Adjusting the pressure to set the entropy at 298 K of ZnSe (wurtzite)

In this section, the pressure was sought at which the entropy at 298 K of ZnSe (wurtzite) reached 35.68 J/(K·mol of atoms) to within 0.04 J/(K·mol of atoms). The runs were made with PBEsol in VASP. Only the settings 0, 1, 2, 3 and 4 GPa were open to calculation.

The value obtained in the first run, at 1 GPa, was 36.13 J/(K·mol of atoms). As the result lay above the target and the direction was not yet known, a second run was made at 3 GPa. This gave 35.70 J/(K·mol of atoms). This lay within the tolerance of the target, and the search ended there after two runs.